## Choice of biaxial strain in the (0001) plane for a target volume per atom in Ti3Al3C5 (P6_3/mmc)

Problem: at which biaxial strain in the (0001) plane does the volume per atom of Ti3Al3C5 (P6_3/mmc) reach 10.487 Å³, within 0.020 Å³? Calculations with r2SCAN in VASP answer this. Runs can be carried out at -1, 0, +1 and +2 % and at no other setting.

The search begins at 0 %, where the value is 10.647 Å³. The current result is too high. It is known that stretching a crystal usually gives it more volume. The search therefore moves to −1 %, which yields 10.486 Å³. The result lies within the tolerance, and the search stops here, after two runs. The interpolated setting for exactly 10.487 Å³ is about −0.99 %.